Looking for the thickness of a film with (11-20) faces that gives LaYO3 (P3m1) a mean nearest-neighbour distance of 2.267 Å (within 0.004 Å). Using MACE-MPA-0 in MACE 0.3.16. The available settings are 3.8, 5.7, 7.6 and 9.5 Å. Nothing in between can be run.

Initial setting 7.6 Å. Got 2.236 Å.

Value too low so far. Direction unknown, so tried 5.7 Å. Got 2.220 Å.

Wrong way. Tried the other side, at 9.5 Å: 2.267 Å.

This meets the target of 2.267 Å. Done after three runs.